This part concerns ZrS2 (CdI2 type). Using rev-vdW-DF2 calculations in VASP, I search for the strain along [11-20] under uniaxial stress at which its band gap is 0.65 eV, give or take 0.01 eV. My runs are restricted to -2.4, -1.6, -0.8 and 0 %.

My first calculation was at 0 %. The result is 0.74 eV. Since the first value, taken at one end of the available settings, was too high, the remaining candidates all lie on a single side. Next comes −1.6 %, and it gives 0.66 eV. Since this is within the tolerance, no further runs were needed.